Runs with PBE in VASP determine at which biaxial strain in the (0001) plane the mean nearest-neighbour distance of Ti (hcp) comes to 2.8646 Å, within 0.0004 Å. Calculations are available only at 0, +0.5, +1 and +1.5 %.

We start at 0 % and obtain 2.8730 Å. With the value of the first run too high at the extreme setting, the search can proceed in one direction only. It continues with +0.5 %, giving 2.8699 Å. A linear estimate from the last two runs gives about +1.35 %. The closest setting available is +1.5 %, which yields 2.8648 Å. This lies within the tolerance, and the search is complete.